This search looked for the biaxial strain in the (001) plane that gave LiBO2 (I-42d) a minimum direct gap of 7.371 eV, within 0.004 eV. The minimum direct gap was calculated with PBEsol, using Quantum ESPRESSO. Runs were possible only at the settings -0.75, 0, +0.75 and +1.5 %, so the calculations were limited to these values.

I started at 0 %, which gave 7.304 eV.

The value was below the target. Since one run could not show the direction, a second run was made at −0.75 %, which gave 7.283 eV.

Since the last step went in the wrong direction, the next run was made on the other side, at +0.75 %, and gave 7.333 eV.

A linear estimate from the last two runs put the target at about +1.89 %. The closest setting available was +1.5 %, and the run there gave 7.370 eV.

Since this lay within the tolerance, no further runs were needed, and four runs had been made in total.